Using MACE-MPA-0 in MACE 0.3.16, we look for the share of Si replaced by Ge that brings the lattice parameter b of CoNi2Si6 (Immm) to 5.706 Å, within 0.020 Å. Now, runs can be done at 0, 33.3, 50, 83.3 and 100 %, but not at any other setting.

The first run is at 33.3 %, and it comes out at 5.541 Å. The value falls short, and with only one point we don't know which way to go. A second run at 0 % gives 5.410 Å. A straight line through the last two runs reaches the target at about 75 %. The nearest setting we can use is 83.3 %, and it gives 5.693 Å. That is close enough, and with three runs made the search is finished.

Here are all of those runs again, listed in the order we did them.

| share replaced (%) | b (Å) |
|---|---|
| 33.3 | 5.541 |
| 0 | 5.410 |
| 83.3 | 5.693 |